We determine the share of Cl replaced by Br at which the lattice parameter c of Sn2SbCl (R-3m) reaches 21.91 Å within 0.05 Å, using PBE calculations in VASP. Calculations are available only at the following settings: 0, 25, 50, 75 and 100 %.

The first run, at 0 %, gives 21.10 Å. With the first result, obtained at the end of the range, lying below the target, the remaining candidates all lie on one side. 50 % follows and yields 21.69 Å. From a straight line through the last two runs, the target lies at about 69 %. The run at 75 %, the closest available setting, gives 21.90 Å. The target of 21.91 Å is thus reached within tolerance after three runs.